Using the unnamed code with rVV10, several runs were made to find the pressure at which SiH9C3Cl (P2_1/m) has a lattice parameter b of 7.167 Å, allowing a difference of 0.040 Å. It should be kept in mind that runs are possible only at 0, 2, 4 and 8 GPa.

The search starts at 8 GPa, where the result is 6.790 Å.

The current result is too low. From physics it is known that pressure usually shortens the lattice parameters. Following this, the next run used 2 GPa and gave 7.173 Å.

This meets the target of 7.167 Å within the tolerance, and the search ends.